Picking one of the films with (11-20) faces that contain phosphorus by its surface energy

Our goal is a crystal with a surface energy of 0.614 J/m², within 0.030 J/m², among 11 films with (11-20) faces that contain phosphorus. With LDA in the unnamed plane-wave code, we calculate one candidate at a time until we find one.

For every candidate the mean nearest-neighbour distance is known from earlier calculations, and the table below summarises these values.

```
candidate          crystal structure    film  mean nearest-neighbour distance (Å)
AlInP2(11-20)                    R3m   9.9 Å                               2.3915
InCuPI(11-20)                    R3m  14.5 Å                               2.3517
BP(11-20)                   wurtzite   6.3 Å                               1.8723
In3AsP2(11-20)                  P3m1   4.2 Å                               2.4836
Ga2AsP(11-20)                    R3m   7.8 Å                               2.3373
Ga5AsP2N2(11-20)                 R3m   5.4 Å                               2.0712
Al2Ga2As3P(11-20)                R3m   3.9 Å                               2.3371
Al2GaP3(11-20)                  P3m1   7.7 Å                               2.3152
CaMn2AsP(11-20)                 P3m1   7.5 Å                               2.3445
GaAlP2(11-20)                   P3m1   9.6 Å                               2.3133
Ga3AsP2(11-20)                  P3m1   7.7 Å                               2.3279
```

For films with (11-20) faces that contain phosphorus, earlier results suggest that a larger mean nearest-neighbour distance mostly goes with a lower surface energy. This trend helps us decide which candidate to try next.

Our first choice is GaAlP2(11-20). Its surface energy is 0.949 J/m². Too high. A crystal with a larger mean nearest-neighbour distance should bring us closer, so we try In3AsP2(11-20) with 2.4836 Å, which gives 0.608 J/m². This matches the target of 0.614 J/m², so the search stops after two runs.